The search covers 11 crystals that contain carbon. Target: an effective electron mass of 0.49 mₑ, within 0.04 mₑ. Each candidate is calculated in turn, with r2SCAN in the unnamed plane-wave code. Each candidate has a minimum direct gap from earlier calculations. These are listed below.

```
candidate	structure	minimum direct gap (eV)
Si4GeC5	P3m1	3.410
ScIn3C3	P6_3/mmc	0.616
TiSiC2	P-4m2	0.820
LuIn3C3	P6_3/mmc	0.482
CaMgC2O6	R-3	6.246
CaZnC2O6	R-3	5.710
GeC	P6_3mc	3.511
CaCdC2O6	R-3	5.044
ZrSi4C5	P3m1	1.279
Si4SnC5	P3m1	2.696
ScGa3C3	P6_3/mmc	1.825
```

Earlier results for crystals that contain carbon show a trend. Those with a larger minimum direct gap mostly have a larger effective electron mass. This guides the choice.

First up: ZrSi4C5, with a calculated effective electron mass of 0.70 mₑ. The result is too high. Next is ScIn3C3, with a smaller minimum direct gap (0.616 eV). It gives 0.11 mₑ. By a linear estimate, the target lies near a minimum direct gap of 1.043 eV. The next candidate is TiSiC2 (0.820 eV), the closest left. It gives 0.52 mₑ. This is the crystal sought. The search ends.